### Screening crystals that contain copper for a target longitudinal speed of sound

Goal: among 14 crystals that contain copper, find one with a longitudinal speed of sound of 5.7 km/s within 0.1 km/s. The longitudinal speed of sound is computed with PBEsol in VASP for one candidate after another.

For each candidate I already have the mean atomic mass:

| candidate | structure | mean atomic mass (u) |
|---|---|---|
| CuSeCN | P6_3mc | 42 |
| InCuO2 | P6_3/mmc | 53 |
| Li2CuSb | F-43m | 50 |
| InCuSe2 | P3m1 | 84 |
| InCuAu2 | I4/mmm | 143 |
| LiCu2P2 | I4/mmm | 39 |
| AlCuTe2 | I-42d | 86 |
| Zr3Al3NiCu2 | P-62m | 60 |
| Zr3Al3Cu2Pt | P-62m | 75 |
| AlCuAgIr | P3m1 | 98 |
| In2CuAg | P-6m2 | 100 |
| AlNiCuIr | Pmmm | 85 |
| NiCuSi | half-Heusler | 50 |
| Cu4IBr3 | P-43m | 78 |

Earlier results for crystals that contain copper show that those with a higher mean atomic mass mostly have a lower longitudinal speed of sound. This relation guides the choice among the candidates.

The first candidate is Cu4IBr3, with a longitudinal speed of sound of 3.6 km/s. Since the result is below the target, I picked a crystal with a lower mean atomic mass: LiCu2P2, at 39 u. It gives 5.8 km/s. That matches the target of 5.7 km/s, and the search ends after two runs.